Identification of a crystal with a target minimum direct gap among crystals of space group R-3m that contain fluorine

Calculations with PBEsol in CP2K are used to search 11 crystals of space group R-3m that contain fluorine for one with a minimum direct gap of 4.0 eV, within 0.2 eV. Only one candidate is calculated at a time. For all candidates, the mean atomic mass is known in advance. The values are as follows.

\begin{tabular}{lr}
\hline
candidate & mean atomic mass (u) \\
\hline
AgHF2 & 36.72 \\
NaHF2 & 15.50 \\
BaCdCl2F2 & 59.77 \\
BaCdF4 & 54.29 \\
Na4LiF5 & 19.39 \\
KHF2 & 19.53 \\
BaHgCl2F2 & 74.47 \\
BaZnF4 & 46.45 \\
CsNaF2 & 48.47 \\
Ba2NF & 76.92 \\
BaHgF4 & 68.99 \\
\hline
\end{tabular}

For crystals of space group R-3m that contain fluorine, earlier results indicate that the minimum direct gap is mostly smaller where the mean atomic mass is higher. This trend is used in choosing the next candidate.

BaHgCl2F2 is calculated first. The result is 2.0 eV.

Since the result falls short of the target, the next candidate should have a lower mean atomic mass. BaCdF4 is chosen (54.29 u), and 4.1 eV is obtained.

This crystal meets the target within the tolerance, and no further candidates are examined after two runs.